Sought is the pressure that brings the lattice parameter a of Co2Si (P6_3/mmc) to 3.8122 Å, to within 0.0030 Å, as calculated with PBEsol in VASP. At settings other than 0, 4, 8 and 16 GPa, no runs are possible.

To begin, 0 GPa is tried, giving 3.8471 Å. The value so far is too high. Since pressure usually shortens the lattice parameters, the next setting is 4 GPa, which gives 3.8294 Å. Next comes 8 GPa, the available setting nearest to 7.9 GPa, where a straight line through the last two runs reaches the target. It gives 3.8129 Å. Since this lies within the tolerance of the target value, no further runs are needed.